Sought: the pressure at which the density of CuBiO2 (P4mm) reaches 9.9 g/cm³, within 0.1 g/cm³. This is answered by calculations with PBEsol in VASP 6.6.1. No settings other than 0, 2, 4 and 8 GPa are available for runs.

At 0 GPa, the first result is 9.0 g/cm³. So far the result is too low. It is known that pressure raises the density. The next setting was therefore 4 GPa, which gave 9.6 g/cm³. Not far enough yet. Continuing in the same direction, the run at 8 GPa gives 9.9 g/cm³. The target is reached within the tolerance, and the search is stopped.